Which of 9 crystals of space group P-62m that contain germanium has a density of 8.0 g/cm³, within 0.2 g/cm³? Candidates are calculated one by one, using LDA in GPAW. For guidance, the mean atomic mass of each candidate, already known, is tabulated below.

| candidate | mean atomic mass (u) |
|---|---|
| Ti3Pd3Si2Ge | 65.74 |
| ScAgGe | 75.15 |
| Pd2Ge | 95.16 |
| CaCdGe | 75.04 |
| Mo6Si2Ge | 78.28 |
| Hf3Cu4Ge2 | 103.88 |
| W6Si2Ge | 136.87 |
| ScRuGe | 72.89 |
| Pd6Si2Ge | 85.26 |

The selection draws on earlier results for crystals of space group P-62m that contain germanium, in which a higher mean atomic mass has mostly been accompanied by a higher density.

1. First candidate: Pd2Ge, giving a density of 11.0 g/cm³.
2. Since the value is too high, the search moves to a lower mean atomic mass and takes ScRuGe (72.89 u), which yields 7.9 g/cm³.

That matches the target of 8.0 g/cm³, so this is the crystal being looked for.